**Searching molybdenum-doped crystals that contain silicon for a target change in volume per atom**

We look for a crystal with a change in volume per atom of -1.6 %, allowing 0.1 %, among 10 molybdenum-doped crystals that contain silicon. One candidate at a time is calculated with PET-OMAD-S in UPET. The table below lists the distance to the site's neighbours of each candidate, taken from earlier calculations.

```
candidate	crystal structure	defect	mean distance to neighbours (Å)
ZrFePdSi2	I-4m2	Mo-doped, cell of 25 atoms	3.0027
ScNbSi4	I4/mmm	Mo-doped, cell of 24 atoms	2.6321
WSi2	I4/mmm	Mo-doped, −3.6% biaxial strain in the (001) plane, cell of 27 atoms	2.5714
W4Si5Ge3	Cm	Mo-doped, cell of 36 atoms	2.6570
HfTiSi4	F222	Mo-doped, cell of 36 atoms	2.6651
TiNbSi2	Immm	Mo-doped, cell of 32 atoms	2.7484
Hf2V2SiGe	P4mm	Mo-doped, cell of 24 atoms	2.5951
Ta2Si	I4/mcm	Mo-doped, cell of 24 atoms	2.9885
TiCoNiSi3	R3m	Mo-doped, −1% biaxial strain in the (0001) plane, cell of 24 atoms	2.5809
TiTaSi4	F222	Mo-doped, cell of 36 atoms	2.8328
```

Within molybdenum-doped crystals that contain silicon, the change in volume per atom has mostly been smaller where the distance to the site's neighbours is larger, according to earlier results. This rule, limited to molybdenum-doped crystals that contain silicon, steers the choice of candidates.

First calculated is Mo-doped ScNbSi4, and the result is -0.9 %.

Because this is too high, we try Mo-doped TiTaSi4, which has a larger distance to the site's neighbours (2.8328 Å), and obtain -0.4 %.

The result for Mo-doped TiTaSi4 moved away from the target, against the rule of thumb, so the distance to the site's neighbours is not all that counts. The search continues. Since the result lies above the target, we turn to a crystal with a larger distance to the site's neighbours. This is Mo-doped ZrFePdSi2, at 3.0027 Å, and it gives -1.6 %.

That is within the tolerance of the target, and this crystal is the one we wanted.